To find an effective hole mass of 1.70 mₑ, within 0.06 mₑ, among 10 crystals of four elements, I ran mBJ calculations in VASP for one candidate after another. These values refer to structures relaxed beforehand with PBE. Listed here is the minimum direct gap of each candidate, as obtained in earlier calculations.

| candidate | structure | minimum direct gap (eV) |
|---|---|---|
| TiSiPb2O6 | P4/mmm | 1.882 |
| TiSiN2O | Cc | 3.017 |
| Li2Be2GeS | P4mm | 1.398 |
| GaInBN3 | P3m1 | 1.559 |
| AlGa2InSb4 | Pm | 0.342 |
| YSc2GaN4 | P4/mmm | 1.256 |
| Zn6Hg2SeS7 | P3m1 | 1.958 |
| ScAl2BiO6 | R3 | 4.000 |
| ZrHf2Pb3O9 | Cmm2 | 3.668 |
| Mg5TeSe2S2 | I-4m2 | 3.234 |

The choice of the next candidate is guided by earlier results for crystals of four elements, in which a larger minimum direct gap mostly coincided with a larger effective hole mass.

Starting with TiSiPb2O6, the result is 0.52 mₑ. The value is too low. Moving to a larger minimum direct gap, the next candidate was ScAl2BiO6, with 4.000 eV, and it gave 1.80 mₑ. A linear estimate from the last two results points to a minimum direct gap near 3.835 eV. The closest remaining candidate is ZrHf2Pb3O9, at 3.668 eV, which gives 0.74 mₑ. After three runs, the search has not found a suitable crystal. The results and the guiding rule place the wanted minimum direct gap between 3.668 eV and 4.000 eV, yet no candidate left to try lies in that interval. The nearest value came from ScAl2BiO6, with 1.80 mₑ.